Calculations with r2SCAN in VASP are used, one candidate at a time, to find which of 13 crystals of four elements has an effective electron mass of 2.022 mₑ to within 0.020 mₑ. Earlier calculations give the minimum direct gap of each candidate, as listed below.

```
candidate           minimum direct gap (eV)
GeSnSeS3 (Ima2)                       0.502
ZrSi2GeO8 (P-1)                       3.232
BaSr2Ti3O9 (Cmmm)                     2.453
Rb2InAgCl6 (Fm-3m)                    1.521
Ba3AlPO7 (P6_3mc)                     3.809
BaSrAs2O6 (Cm)                        2.206
AlGaAg2S4 (I-42m)                     1.548
Sc2TaNbO8 (P2)                        4.155
Sr2Hf2TeO5 (I422)                     2.186
NaAsNF (R3m)                          2.418
KAlSnO4 (P31c)                        3.335
Al2InSbP2 (Imm2)                      0.552
AlGa6InSb8 (F-43m)                    0.359
```

Earlier results for crystals of four elements show that those with a larger minimum direct gap mostly have a larger effective electron mass. This guides the choice among the candidates. With Sr2Hf2TeO5 as the first candidate, the result is 0.640 mₑ. Since the value is too low, a crystal with a larger minimum direct gap is chosen next. This is Sc2TaNbO8, with 4.155 eV, and it gives 2.033 mₑ. The tolerance is satisfied, which identifies this crystal as the one the search was looking for.